At which biaxial strain in the (0001) plane does the effective electron mass of MoS2 (P6_3/mmc) come to 0.50 mₑ, within a tolerance of 0.01 mₑ? Calculations with PBEsol, carried out in FLEUR, are used to answer this. Prior to these calculations, the crystal structures were relaxed with PBE+D3(BJ). Runs were possible at -1.6, -0.8, 0 and +0.8 % only, and the discussion below is confined to these settings.

The search begins at 0 %, where the result is 0.57 mₑ. The value lies above the target. To establish the direction of the dependence, the calculation is repeated at -0.8 %, where the result is 0.53 mₑ. A straight line through the last two results reaches the target at about -1.40 %. The nearest available setting is -1.6 %, which gives 0.50 mₑ. With this result, the target of 0.50 mₑ is met within the tolerance, and the search concludes after three runs.